Calculations with PBE, performed in CP2K 2026.2, are used to determine the strain along a shortest lattice vector under uniaxial stress at which the band gap of W2MoS6 (single layer) equals 1.74 eV to within 0.02 eV. The geometries were taken from an earlier relaxation with PBEsol. Calculations are available only at the following settings: 0, +1.2, +2.4 and +4.8 %.

The search begins at +4.8 %, where the result is 1.49 eV. The initial calculation was made at an extreme setting and produced a value below the target. This leaves only settings on one side, and the search proceeds to +2.4 %, for which the result is 1.73 eV. With this result inside the tolerance, the search is complete after two runs.